Search for BaSrTi2O6 (P4/mmm): at what pressure is the mean nearest-neighbour distance equal to 2.1342 Å, within 0.0010 Å? Each run is a PBEsol+U calculation in SIESTA. Runs are available only at 0, 1.5, 3 and 6 GPa.

Run 1 at 0 GPa gives 2.1429 Å. Current value: too high. It is known that pressure usually brings the atoms closer together. That points to 3 GPa, which gives 2.1311 Å. The target lies between the results at 0 GPa and 3 GPa. So the next run is at 1.5 GPa, between them. It gives 2.1368 Å. Result: no setting found. The target, 2.1342 Å, sits between the values for the neighbouring settings 1.5 GPa and 3 GPa. 1.5 GPa is nearest with 2.1368 Å. A linear estimate places 2.1342 Å at about 2.2 GPa.